Finding a crystal with a chosen minimum optical phonon frequency among crystals of space group P-43m that contain phosphorus

Among 11 crystals of space group P-43m that contain phosphorus, I want one whose minimum optical phonon frequency is 94.12 cm⁻¹, within 4.00 cm⁻¹. I run PBEsol in Quantum ESPRESSO 7.5, one candidate after another. The bulk modulus of every candidate is already known from earlier calculations. I list them here.

| candidate | bulk modulus (GPa) |
|---|---|
| In4As3P | 58.15 |
| In4SbP3 | 58.85 |
| Al4Sb3P | 60.38 |
| Sn3P4 | 43.35 |
| Al4AsP3 | 83.03 |
| AlB3P4 | 136.38 |
| Al4P3N | 104.13 |
| GaIn3P4 | 71.41 |
| Al4As3P | 75.90 |
| Cu3PSe4 | 74.64 |
| AlIn3P4 | 71.82 |

For crystals of space group P-43m that contain phosphorus, I know from earlier results that the minimum optical phonon frequency is mostly higher when the bulk modulus is higher. I pick candidates accordingly.

1. I start with In4As3P. Its minimum optical phonon frequency comes out at 50.41 cm⁻¹.
2. That is below the target. Next is Al4AsP3, with a higher bulk modulus of 83.03 GPa. Result: 113.85 cm⁻¹.
3. A straight line through the last two results puts the target at a bulk modulus of about 75.29 GPa. Of those left, Al4As3P comes nearest, at 75.90 GPa. It gives 94.34 cm⁻¹.

This crystal fits, which ends the search.